# The biaxial strain in the (001) plane at which MgSiP2 (I-42d) reaches a given minimum direct gap

This part of the data set asks at which biaxial strain in the (001) plane the minimum direct gap of MgSiP2 (I-42d) reaches 1.91 eV, within 0.02 eV. The answer comes from calculations with HSE06@PBE in GPAW. Before these calculations, all structures were relaxed with a different method, PBE. The data set contains runs for -1.5, 0, +1.5 and +3 %, and for no other settings.

The first run, at 0 %, gives 2.03 eV.

That is too high, but one result alone does not tell which way to move. So the next run is at +3 %, which gives 1.78 eV.

A linear estimate from the last two runs gives about +1.4 %. The next run is therefore at +1.5 %, the nearest available setting, and the result is 1.90 eV.

This meets the target of 1.91 eV within the tolerance. The search took three runs in total.